We want the biaxial strain in the (001) plane at which HfSiC2 (P-4m2) has a density of 7.20 g/cm³. A deviation of up to 0.02 g/cm³ is acceptable. The calculations use PBE in GPAW. Only the settings -2, -1, 0, +1 and +2 % are available for the calculations.

Start with a run at −1 %. This gives 7.28 g/cm³. The value so far is too high. We know that stretching a crystal usually lowers its density. This tells us which side to search. The next setting is +1 %, and it gives 7.12 g/cm³.

From the last two points, a straight line predicts the target at roughly 0.0 %. We choose 0 %, which is closest. The result is 7.19 g/cm³. At 0 % we obtain 7.19 g/cm³. This lies within the tolerance, so the answer is 0 %. The search used three runs.